## Looking through crystals of space group C2/m for a given net spin moment per atom

Goal: a net spin moment per atom of 0.286 μB, within 0.030 μB, among 11 crystals of space group C2/m. The net spin moment per atom comes from PBE calculations in VASP, one candidate at a time. These calculations start from structures relaxed earlier with PBEsol.

The following table shows the density of states near the Fermi level of the candidates, as obtained in earlier calculations.

| candidate | DOS within 0.2 eV of the Fermi level (states/eV per atom) |
|---|---|
| Al2FeB6 | 0.2 |
| Sr2ZrRuO6 | 0.3 |
| Sr2NbRuO6 | 0.3 |
| CoRhIr2 | 1.1 |
| MnAl2B6 | 0.3 |
| TaMnGe4 | 0.4 |
| CoPd2Rh | 1.3 |
| FeNi | 0.9 |
| CsSrFe4As4 | 0.8 |
| CoNiCu | 0.9 |
| CoCu4 | 0.7 |

For crystals of space group C2/m, those whose density of states near the Fermi level is higher have mostly had a net spin moment per atom that is larger as well, according to earlier results. That guides which candidate comes next. Sr2NbRuO6 is calculated first and gives 0.102 μB. Too low, so I pick TaMnGe4, whose density of states near the Fermi level is higher at 0.4 states/eV per atom. Its result is 0.195 μB. That is too low, so the next candidate should have a higher density of states near the Fermi level: CoCu4, with 0.7 states/eV per atom. It gives 0.273 μB. With this, the crystal that meets the target of 0.286 μB is found, and the search ends.